Question: which of 14 crystals of four elements has a maximum zone-centre phonon frequency without LO shift of 228.8 cm⁻¹, within 20.0 cm⁻¹? The maximum zone-centre phonon frequency without LO shift is calculated one candidate at a time with PET-OMAD-S in UPET. Each candidate's volume per atom is already known from earlier calculations, as listed below.

```
candidate	volume per atom (Å³)
Zr2HfWC4 (Cm)	11.81
Zn2Cd3Se2S3 (R3m)	23.77
Zn2InAgSe4 (I-42m)	24.71
TiNb2Mo3N6 (P3m1)	10.01
BaCaTi2O6 (Fm-3m)	11.97
ZrTaSiGe (Pmmm)	17.03
BiSb3Te4S2 (Cm)	29.50
GeSnSb4S8 (Cm)	24.34
AlGaIn2Sb4 (P3m1)	31.63
Hf2NbC2N (P3m1)	11.57
Ga2In2Sb3P (P3m1)	29.12
Li2Mg3As2S (P4/mmm)	17.71
ZrTa3Al2C2 (P3m1)	14.74
Ga2B2SbN3 (Amm2)	21.98
```

In earlier results for crystals of four elements, volume per atom and maximum zone-centre phonon frequency without LO shift mostly move in opposite directions: a larger volume per atom goes with a lower maximum zone-centre phonon frequency without LO shift. The next candidate is chosen on that basis.

The search starts at GeSnSb4S8, which gives a maximum zone-centre phonon frequency without LO shift of 296.1 cm⁻¹. To bring the value down, Zn2InAgSe4 is chosen for its larger volume per atom (24.71 Å³). Result: 216.7 cm⁻¹. That is within the tolerance around the target of 228.8 cm⁻¹, so this crystal is the answer. The search took two runs.